Among 10 crystals of space group I4/mmm, we searched for one with a formation energy of -2.4762 eV/atom, within 0.0700 eV/atom, calculating the formation energy with r2SCAN+D3(BJ)-ATM in the unnamed code for one candidate at a time. Each candidate is listed below together with its known mean atomic mass.

| candidate | mean atomic mass (u) |
|---|---|
| Ta5Te2 | 166 |
| Cu5Ag3 | 80 |
| Mg3Zn2O5 | 28 |
| In4Ag3 | 112 |
| V8Au | 67 |
| Sc4InN5 | 36 |
| LiAuO | 73 |
| Ba3Hf2Te7 | 139 |
| AlCu8 | 59 |
| SrCu2S2 | 56 |

Among crystals of space group I4/mmm, a higher mean atomic mass had mostly gone with a higher formation energy in earlier results, and this was used to select the next candidate.

For Ba3Hf2Te7, calculated first, the formation energy came out as -1.4325 eV/atom.

The result exceeded the target, so a candidate with a lower mean atomic mass was calculated next. For Cu5Ag3, with 80 u, the result was 0.1430 eV/atom.

The calculation for Cu5Ag3 departed from the rule of thumb and moved the result away from the target, showing that more than the mean atomic mass mattered. We continued the search. Since the value exceeded the target, the next candidate was chosen with a lower mean atomic mass. The calculation for Mg3Zn2O5 (28 u) yielded -2.4365 eV/atom.

This crystal was accordingly the one sought, and no further candidates were examined after three runs.